This entry determines, by calculations with r2SCAN in the unnamed plane-wave code, the thickness of a film with (001) faces that brings the band gap of ScN (rock salt) to 0.384 eV within 0.010 eV. The settings open to calculation are restricted to 6.8, 11.3, 15.8 and 20.3 Å.

The initial run is made at 20.3 Å and gives 0.311 eV. The search began at the end of the range. That first value was too low. So the remaining settings all lie on one side. Next comes 15.8 Å, which gives 0.333 eV. Since the last step helped but fell short, the setting is taken further, to 11.3 Å, where the result is 0.388 eV. That result lies within the tolerance, and the search is complete.